At which biaxial strain in the (0001) plane does the minimum direct gap of AlN (wurtzite) come to 5.0 eV, within a tolerance of 0.1 eV? Calculations with G0W0@PBE, carried out in VASP 6.6.1, are used to answer this. The calculations were performed on crystal structures that had first been relaxed with PBEsol. Runs were possible at 0, +1.2, +2.4 and +3.6 % only, and the discussion below is confined to these settings.

The first calculation, at 0 %, gives 5.8 eV.

The value obtained at the extreme setting used first is too high. This leaves only the settings on one side to be examined, beginning with +1.2 %, for which the calculation gives 5.7 eV.

The last step moved the value in the right direction but not far enough. The next calculation is therefore made further on, at +2.4 %, and gives 5.3 eV.

From the last two runs, a linear estimate gives about +3.3 %. Of the available settings, +3.6 % lies closest, and it yields 5.0 eV.

This is sufficiently close to the target value of 5.0 eV, and the search ends here.

For reference, the following table lists every run in the sequence in which it was performed.

```json
[
  {"strain (%)": 0, "minimum direct gap (eV)": 5.8},
  {"strain (%)": 1.2, "minimum direct gap (eV)": 5.7},
  {"strain (%)": 2.4, "minimum direct gap (eV)": 5.3},
  {"strain (%)": 3.6, "minimum direct gap (eV)": 5.0}
]
```